This section concerns the shear strain between [0001] and [1-100] needed for the minimum direct gap of Si6SnC7 (R3m) to reach 2.162 eV, within a tolerance of 0.008 eV. I ran PBE calculations in VASP 6.6.1 at successive settings. Calculations can be carried out only at the following settings: 0, +2.25, +4.5 and +6.75 %.

I started the search at 0 %, which gave 2.331 eV. Starting from an extreme setting gave a value that was too high. With every remaining setting on one side, +4.5 % was tried next, and the result was 2.229 eV. A straight line through the last two runs reaches the target at about +7.5 %. The nearest available setting is +6.75 %, which gave 2.161 eV. This is close enough to 2.162 eV to fall within the tolerance, so no further runs were needed.